This page tracks a search through 11 crystals of space group P4/nmm for a density of 6.4 g/cm³ within 0.3 g/cm³, with each candidate calculated separately in SIESTA 5.4.2 at the RPBE level.

The following table lists the mean atomic mass of all candidates, which is already available.

```json
[
  {"candidate": "LuClO", "mean atomic mass (u)": 75.47},
  {"candidate": "LaClO", "mean atomic mass (u)": 63.45},
  {"candidate": "WO3", "mean atomic mass (u)": 57.96},
  {"candidate": "NbPO5", "mean atomic mass (u)": 29.12},
  {"candidate": "YTiSi", "mean atomic mass (u)": 54.95},
  {"candidate": "TaVN", "mean atomic mass (u)": 81.97},
  {"candidate": "TaNbN", "mean atomic mass (u)": 95.95},
  {"candidate": "ZrSiS", "mean atomic mass (u)": 50.46},
  {"candidate": "LaFeBiO", "mean atomic mass (u)": 104.93},
  {"candidate": "YFeSi", "mean atomic mass (u)": 57.61},
  {"candidate": "YMoSi", "mean atomic mass (u)": 70.98}
]
```

The choice is guided by a pattern seen in earlier results for crystals of space group P4/nmm: a higher mean atomic mass mostly comes with a higher density.

1. A first calculation for NbPO5 gives a density of 3.7 g/cm³.
2. Below target. A candidate with a higher mean atomic mass is taken: ZrSiS, mean atomic mass = 50.46 u, giving 4.8 g/cm³.
3. Fitting a straight line through the two most recent results gives a mean atomic mass of about 81.50 u, and the nearest remaining candidate, TaVN at 81.97 u, yields 11.4 g/cm³.
4. Drawing a straight line through the two latest results suggests a mean atomic mass of roughly 58.10 u. The closest remaining crystal is WO3, at 57.96 u, which yields 6.5 g/cm³.

That matches the target of 6.4 g/cm³ closely enough, and this crystal is the one the search was after.